# Biaxial strain in the (001) plane needed for a given volume per atom in BaZr2PbO6 (Amm2)

Which biaxial strain in the (001) plane gives BaZr2PbO6 (Amm2) a volume per atom of 14.850 Å³, to within 0.040 Å³? PBEsol runs in VASP 6.6.1 settle this. The accessible settings are limited to 0, +1.5, +3 and +4.5 %.

A first run at 0 % yields 14.602 Å³.
The result so far is too low. As stretching a crystal usually gives it more volume, the search moves to +3 %, which yields 15.139 Å³.
The last two runs give a linear estimate of about +1.4 %. At +1.5 %, the nearest available setting, the result is 14.866 Å³.
This lies within the tolerance of the target, so no further run is needed. Total: three runs.